The target is a density of 8.154 g/cm³ for Ta2Cd2O7 (Fd-3m), with a tolerance of 0.006 g/cm³. The setting varied is strain along [110] under uniaxial stress. Each run is a PBEsol calculation in VASP. The settings that can be computed are 0, +1, +2 and +3 %.

Starting at +2 % gives a value of 8.192 g/cm³. A value that is too high calls for a change of setting. It is known that stretching a crystal usually lowers its density. This points to +3 %. With +3 %, the value is 8.155 g/cm³. This lies close enough to the target of 8.154 g/cm³. The search stops after two runs.